Using VASP and r2SCAN, the formation energy of 11 crystals that contain mercury is calculated candidate by candidate until one reaches 0.264 eV/atom within 0.060 eV/atom. Here are the candidates together with their mean nearest-neighbour distance, taken from earlier calculations.

```
candidate	structure	mean nearest-neighbour distance (Å)
MgZn2HgS4	P3m1	2.3857
Hg3Sb2	Pn-3m	2.9567
Be3HgO4	I-42m	1.7557
AuHg2Bi	F-43m	3.1522
Hg4TeSeS2	Amm2	2.6296
RbHgCl3	cubic perovskite	2.8665
MgAg2HgAs2S6	P1	2.3484
YHg	rock salt	3.0590
ZnHgS2	P6_3mc	2.3880
HgSO4	Pmn2_1	1.6098
ZnCd2HgS4	Pc	2.4390
```

For crystals that contain mercury, a larger mean nearest-neighbour distance mostly goes with a higher formation energy, as earlier results show. We use this to choose.

We begin with MgZn2HgS4 and obtain -0.922 eV/atom.

To bring the value up, the next candidate has a larger mean nearest-neighbour distance: AuHg2Bi (3.1522 Å). It returns 0.208 eV/atom.

This is the crystal we were looking for, so the search ends.